Target: a volume per atom of 14.747 Å³ for NbAlRu2 (P4/mmm), tolerance 0.020 Å³. Variable: strain along [100] under uniaxial stress. Calculations: PBE in GPAW. The accessible settings are limited to -1.2, 0, +1.2 and +2.4 %.

At 0 %, the first result is 14.789 Å³. The current value is too high. Since stretching a crystal usually gives it more volume, the next run uses −1.2 %. It gives 14.710 Å³. The results for the adjacent settings −1.2 % and 0 % enclose 14.747 Å³, yet each lies outside the tolerance. The closest result belongs to −1.2 % and amounts to 14.710 Å³. Joining the two results by a straight line gives an estimate of about −0.6 % for the target.